**Finding the biaxial strain in the (111) plane that gives Li2AuSn (F-43m) a chosen strain normal to the plane**

We seek the biaxial strain in the (111) plane at which Li2AuSn (F-43m) has a strain normal to the plane of 1.29 %, within 0.20 %. The calculations use SevenNet-l3i5 in SevenNet. The available settings are -2.4, -1.2, +1.2 and +2.4 %. No others can be used.

The first run is at +2.4 %. It gives -1.90 %.

The value so far is too low. We know that a crystal that is stretched in a plane usually gets thinner across it. The next setting is therefore -1.2 %. It gives 1.19 %. The result is close enough to 1.29 %. No further run is needed.